# The volume per atom of GaBP2 (P3m1) as a function of biaxial strain in the (0001) plane, with a search for a target value

Using PBEsol in VASP 6.6.1, I searched for the biaxial strain in the (0001) plane that gives GaBP2 (P3m1) a volume per atom of 15.34 Å³, within 0.04 Å³. My calculations cover -1.6, -0.8, 0, +0.8 and +1.6 % and nothing else.

I start at 0 %, which gives 15.56 Å³. The last result was too high. Since stretching a crystal usually gives it more volume, the target lies toward -0.8 %, and that run gave 15.34 Å³. With this, the search is done. The result is within the tolerance, and it took two runs.